The aim is to find the share of S replaced by Se at which the density of ZnS (rock salt) reaches 5.211 g/cm³, within 0.050 g/cm³. Calculations with r2SCAN+rVV10 in the unnamed plane-wave code are used to answer this. Calculations are available only at the settings 0, 16.7, 50, 83.3 and 100 %.

The search begins at 50 %, where the result is 5.799 g/cm³. The first result exceeds the target. To learn which way the value changes, a second run is made at 16.7 %, and it yields 5.312 g/cm³.

The last run came closer but fell short, so the setting is moved further, to 0 %. This gives 5.047 g/cm³. No available setting meets the tolerance. The settings 0 % and 16.7 % are neighbours, and the target of 5.211 g/cm³ lies between their results, but neither result is close enough. The closer of the two is 16.7 %, with 5.312 g/cm³. A straight line between the two results reaches the target at about 10 %.